Runs with PBE in VASP 6.6.1 search for the biaxial strain in the (111) plane that brings the in-plane stress of FeNi6Pt (Fm-3m) to 4.12 GPa, within 0.80 GPa. Runs are possible only at -2, -1, +1 and +2 %.

At +2 %, the first result is 7.25 GPa. So far the result is too high, and more stretching needs more tensile stress. That points to +1 %, which gives 3.88 GPa. That is within the tolerance of the target, so the search ends. Between the runs, exactly 4.12 GPa would fall near +1.07 %.